Which of 9 crystals of two elements has a band gap of 0.90 eV, within 0.10 eV? To answer this, we calculated the band gap of the candidates one at a time, with G0W0@r2SCAN in VASP 6.6.1. All calculations start from structures that had previously been relaxed with rVV10.

For each candidate we already had the mean atomic mass, as shown in the following table.

| candidate | mean atomic mass (u) |
|---|---|
| GeTe (rock salt) | 100 |
| Ta2O5 (C2/m) | 63 |
| HgS (P3_221) | 116 |
| CdS (P3_221) | 72 |
| GeTe (R3m) | 100 |
| ZnS (P6_222) | 49 |
| V2O5 (P-1) | 26 |
| PbS (rock salt) | 120 |
| Nb2O5 (C2/m) | 38 |

Since earlier work on crystals of two elements found that a higher mean atomic mass usually accompanies a smaller band gap, the candidates were chosen with this in mind.

The search opened with V2O5, which gave 3.37 eV. The result was too high. We therefore chose a candidate with a higher mean atomic mass, GeTe (R3m) with 100 u, and obtained 0.86 eV. With this result the sought crystal had been found, and no further candidates were examined.